Among 8 crystals of space group P4/mmm, the workflow seeks one with a shear modulus within 3.00 GPa of 117.05 GPa, calculating the shear modulus with r2SCAN in VASP 6.6.1 for one candidate at a time.

From earlier calculations, the candidates have the following values of formation energy:

| candidate | formation energy (eV/atom) |
|---|---|
| RbMg4As2P | -0.806 |
| SrAuO2 | -1.620 |
| CsMg4As2P | -0.826 |
| TaAlPb2O6 | -2.499 |
| KMg4As2P | -0.791 |
| HgPt | 0.022 |
| MnGa2 | -0.162 |
| KLaSn2O6 | -2.408 |

Within crystals of space group P4/mmm, candidates with a higher formation energy have mostly shown a lower shear modulus in earlier results, which directs the selection.

RbMg4As2P comes first and gives 18.03 GPa. The result lies below the target, so the search moves to a lower formation energy. TaAlPb2O6, at -2.499 eV/atom, gives 118.00 GPa. This crystal is the one sought, and the search ends.